### Finding a target substitution energy among point defects in crystals that contain silicon

We look for a substitution energy of 0.547 eV, within 0.100 eV, among 11 point defects in crystals that contain silicon. Each candidate is calculated separately. The method is PET-OMat-S, the program UPET. We already have the change in volume per atom for all candidates from earlier calculations. They are listed below.

\begin{tabular}{lrrr}
\hline
candidate & crystal structure & defect & change in volume (\%) \\
\hline
RuSi & P2\_13 & Ni-doped, cell of 64 atoms & -0.5 \\
SiGe5N8 & I-4 & Bi-doped, cell of 28 atoms & 4.8 \\
Si & diamond & Ga-doped, cell of 54 atoms & 0.5 \\
Ta2NbSi6 & C222 & Hf-doped, cell of 36 atoms & 0.8 \\
Si5GeC6 & P3m1 & B-doped, cell of 48 atoms & 1.0 \\
Si4GeSnC4 & P3m1 & B-doped, cell of 30 atoms & 1.5 \\
GeSiC2 & P-4m2 & In-doped, cell of 32 atoms & 2.3 \\
SiGe3Sn2N8 & Pm & Sb-doped, cell of 28 atoms & 1.0 \\
Pt3IrSi4 & Pm & Zn-doped, cell of 32 atoms & 0.3 \\
W2MoSi6 & C222 & V-doped, cell of 36 atoms & -0.6 \\
Co3Si & P6\_3/mmc & Fe-doped, cell of 24 atoms & 0.5 \\
\hline
\end{tabular}

Earlier results for point defects in crystals that contain silicon show a pattern. Those with a larger change in volume per atom mostly have a higher substitution energy. We use this to choose the next candidate. We start with Sb-doped SiGe3Sn2N8. The result is 1.444 eV. The value is above the target. Next comes Zn-doped Pt3IrSi4, whose change in volume per atom is smaller at 0.3 %. The result is 0.547 eV. The result is close enough to 0.547 eV, and the search stops here.